Calculations with WC in Quantum ESPRESSO were run on one candidate at a time to find which of 8 crystals of the CsCl type had a maximum atomic spin moment of 3.204 μB, within 0.060 μB.

Values of density of states near the Fermi level for each candidate, taken from earlier calculations, were as follows.

| candidate | DOS within 0.2 eV of the Fermi level (states/eV per atom) |
|---|---|
| MnNi | 0.8 |
| MnAl | 1.0 |
| AlFe | 1.1 |
| FeCo | 0.7 |
| CoPt | 1.7 |
| FeRh | 0.9 |
| MnAu | 0.6 |
| MnZn | 0.5 |

Earlier results for crystals of the CsCl type showed that those with a higher density of states near the Fermi level mostly had a smaller maximum atomic spin moment. This guided the choice of candidates.

For the first candidate, MnAu, the calculated maximum atomic spin moment was 3.878 μB. To bring the value down toward the target, FeRh was taken next for its higher density of states near the Fermi level of 0.9 states/eV per atom. The result was 3.208 μB. This crystal met the tolerance, and the search ended with it. In total, two runs were made.